## Search of selenium-doped crystals that contain fluorine for a set value of gap between filled and empty levels

Calculations with PBEsol in Quantum ESPRESSO are used to find, among 8 selenium-doped crystals that contain fluorine, one whose gap between filled and empty levels is 0.19 eV within 0.01 eV. Candidates are taken one at a time. Values of the change in volume per atom for all candidates, obtained in earlier calculations, are collected in the table below.

```
candidate,crystal structure,defect,change in volume (%)
Cs2IF,P4/mbm,"Se-doped, cell of 32 atoms",-1.113
Sr2AsF,P4/mmm,"Se-doped, −3% biaxial strain in the (001) plane, cell of 32 atoms",-0.155
Cs4IClF2,P4/m,"Se-doped, cell of 32 atoms",1.754
Ba2HF3,R3m,"Se-doped, cell of 24 atoms",6.768
BaBrF,P4/nmm,"Se-doped, cell of 24 atoms",0.360
CaF2,fluorite,"Se-doped, cell of 24 atoms",9.181
PbClF,P4/nmm,"Se-doped, cell of 24 atoms",0.734
SrHF,I-4m2,"Se-doped, +0.75% biaxial strain in the (001) plane, cell of 24 atoms",5.161
```

Previous work on selenium-doped crystals that contain fluorine shows that a larger change in volume per atom usually goes with a smaller gap between filled and empty levels. Within selenium-doped crystals that contain fluorine, this serves as a guide when choosing which candidate to calculate.

For Se-doped SrHF, the first candidate, the gap between filled and empty levels comes out at 0.00 eV. Since the result falls short of the target, Se-doped Cs4IClF2 is chosen next for its smaller change in volume per atom of 1.754 %. Its value is 0.08 eV. Too low, so the search moves to a smaller change in volume per atom. Se-doped BaBrF, at 0.360 %, yields 0.19 eV. This is the crystal sought, as its value is close enough to 0.19 eV.